Finding a crystal with a chosen formation energy among crystals that contain gallium

The task is to find, among 15 crystals that contain gallium, one whose formation energy is -0.98 eV/atom to within 0.06 eV/atom. Each candidate is calculated in turn with PBEsol in VASP. For each candidate, the volume per atom is known from previous calculations. We list these values first.

```
candidate      structure  volume per atom (Å³)
NbGaO2              R-3m                12.424
Y3Al2GaN6           P3m1                14.206
Sc3Ta3Ga2N2         Amm2                15.058
VGaO4               C2/m                11.321
Ga5InSb2As4           Pm                25.528
AlGaAsP               C2                21.506
La2GaInNi8         P-6m2                15.083
LuAlGa2S6             R3                19.141
TiMnGa2             Cmmm                14.042
ScAl2GaSe6            R3                21.456
Al3Ga3SbN5            Cm                13.290
Al2Ga5InP8           I-4                20.780
Ga3CuP2Se2         P-4m2                20.790
ScAlGa4In2As8         Pm                24.745
Ga4SbAs5             I-4                24.721
```

Among crystals that contain gallium, a larger volume per atom has mostly gone with a higher formation energy in earlier results. This tells us where to look first. The first candidate is Y3Al2GaN6, and its formation energy comes out as -1.21 eV/atom. That is too low, so we turn to a crystal with a larger volume per atom: La2GaInNi8, with 15.083 Å³. It gives -0.33 eV/atom. That is too high, so we turn to a crystal with a smaller volume per atom: Sc3Ta3Ga2N2, with 15.058 Å³. It gives -0.96 eV/atom. So this crystal fits the target within the tolerance, and we stop here.